For SnO2 (rutile), we search for the share of Sn replaced by Ti that brings the volume per atom to 10.72 Å³, allowing a deviation of 0.08 Å³. All runs use r2SCAN+D3(BJ) in the unnamed code. Only the following settings are available for runs: 0, 25, 50, 75 and 100 %.

At 100 %, the starting point, the result is 10.32 Å³. An initial calculation at the limit of the range gave a value below the target. Only settings in one direction are therefore left, and 50 % follows with 11.19 Å³.

The linear estimate from the last two runs is about 77 %. The nearest setting we can use is 75 %, and it yields 10.76 Å³. That is within the tolerance, and the search is complete.